Choice of biaxial strain in the (0001) plane to reach a specified minimum direct gap for AlGaIn2O6 (R3)

This section determines, by PBEsol calculations in VASP, the biaxial strain in the (0001) plane that brings the minimum direct gap of AlGaIn2O6 (R3) to 2.15 eV with a tolerance of 0.02 eV. Calculations can be run only at the following settings: -1.2, 0, +1.2 and +2.4 %.

Run one is made at 0 % and gives 2.30 eV.

The value is too high. With only one point there is no indication of direction, so a second run follows at +1.2 %, giving 2.16 eV.

That lies within tolerance of the target of 2.15 eV, and the search stops after two runs.